Finding a crystal with a given band gap among crystals of two elements

Using HSE06@PBE in GPAW, we look through 11 crystals of two elements one by one for a band gap of 4.072 eV, within 0.200 eV. The crystal structures were relaxed beforehand with PBE. Below, each candidate is listed with its known mean atomic mass.

| candidate | mean atomic mass (u) |
|---|---|
| Ta2O5 (Cmmm) | 63.13 |
| Al2O3 (Pna2_1) | 20.39 |
| TlF (rock salt) | 111.69 |
| MgO (zinc blende) | 20.15 |
| BaI2 (P-62m) | 130.38 |
| Bi2O3 (Fdd2) | 93.19 |
| CaF2 (rutile) | 26.02 |
| NaH (rock salt) | 12.00 |
| SiO2 (Cc) | 20.03 |
| GaP (R-3m) | 50.35 |
| GeO2 (R32) | 34.88 |

Among crystals of two elements, a higher mean atomic mass has mostly gone with a smaller band gap in earlier results. We use this to choose the next candidate.

A first calculation, for CaF2, yields a band gap of 8.924 eV.

This is above the target, so we move to a crystal with a higher mean atomic mass, namely BaI2 (130.38 u), which gives 3.947 eV.

This is the crystal in question, found after two runs.